For NbVCN (P3m1), the biaxial strain in the (0001) plane giving a Fermi velocity of 3.500 ×10⁵ m/s, within 0.020 ×10⁵ m/s, was sought. The runs used PBEsol in SIESTA 5.4.2. Runs were available for -3, -1.5, 0, +1.5 and +3 %, and only for these.

The run at -3 % came first and yielded 3.824 ×10⁵ m/s. The value from the first run was too high. That run had used an extreme setting, so all remaining settings lay on one side of it, and 0 % came next, giving 3.596 ×10⁵ m/s. A linear estimate from the last two runs put the target at about +1.3 %. The run was made at +1.5 %, the closest setting available, and gave 3.494 ×10⁵ m/s. The result lay within the tolerance of the target, so no further runs were made.